The question was what pressure brings the minimum direct gap of Mg2Sn (antifluorite) to 2.29 eV, give or take 0.01 eV. I searched for the answer with r2SCAN in the unnamed plane-wave code. Of all the settings, only 0, 1, 2 and 3 GPa are open to me for runs.

At 0 GPa, the first result was 2.01 eV.
The value from my first run was too low, and that run had used the last setting available in that direction. That left one side only, so I tried 2 GPa and got 2.20 eV.
A straight line through the last two runs reaches the target at about 2.9 GPa. The nearest setting I could use was 3 GPa, and it gave 2.29 eV.
This meets the target of 2.29 eV within the tolerance, and I ended the search after three runs.